The question: at which thickness of a film with (100) faces does the mean nearest-neighbour distance of NiCu3Ag2 (C2/m) reach 2.5588 Å, within 0.0020 Å? Calculations with PET-OMat-S in UPET answer it. Runs are available only at 4, 8, 11.9 and 15.9 Å.

At 15.9 Å, the first run yields 2.5840 Å.

The search starts at the edge of the range of settings. That first value is already too high. So every remaining candidate lies on one side. Next comes 8 Å. The result is 2.5593 Å.

This meets the target. At 8 Å, the value is 2.5593 Å. The search took two runs.